This part of the data set records a search for the strain along [0001] under uniaxial stress that brings the density of ZrHfNbN3 (P3m1) to 9.94 g/cm³, to within 0.01 g/cm³, using calculations with PET-OMAD-S in UPET. Runs can be carried out at 0, +1.5, +3 and +4.5 % and at no other settings.

The search begins at 0 %, where the result is 9.98 g/cm³. The value so far was too high, and since stretching a crystal usually lowers its density, the search moved to +3 %, which gave 9.91 g/cm³. Drawing a straight line through the two most recent results puts the target at about +1.7 %. The closest setting that can be used is +1.5 %, which gives 9.94 g/cm³. This meets the target of 9.94 g/cm³ within the tolerance, and the search stopped after three runs in total.